The question is which share of Ba replaced by Sr gives BaTe (rock salt) a volume per atom of 40.016 Å³, to within 0.300 Å³. I answered it with PBEsol calculations in the unnamed code. Runs are only available at 0, 25, 50, 75 and 100 %.

At 0 % the result is 41.815 Å³. The value from the first run, at the edge of the available settings, is too high. That leaves one direction only, and 50 % gives 39.124 Å³. A straight line through the last two runs reaches the target at about 33 %. The nearest available setting is 25 %, which gives 40.510 Å³. 25 % and 50 % sit next to each other and their results straddle 40.016 Å³, but both fall outside the tolerance. The nearer one is 25 %, at 40.510 Å³. A linear estimate between them gives roughly 34 %.

For reference, here are all the runs in the order they were made.

| share replaced (%) | volume per atom (Å³) |
|---|---|
| 0 | 41.815 |
| 50 | 39.124 |
| 25 | 40.510 |